The volume per atom of AlSb (zinc blende) is to be brought to 28.01 Å³, within 0.10 Å³, by adjusting the pressure. Each run is a revTPSS calculation in VASP. Calculations are available at the following settings only: 0, 1.5, 3 and 4.5 GPa.

The search begins at 0 GPa, which gives 29.51 Å³.

It is known that pressure lowers the volume per atom. With the current value too high, the appropriate next setting is therefore 3 GPa, giving 28.07 Å³. That result lies within the tolerance, and the search is complete.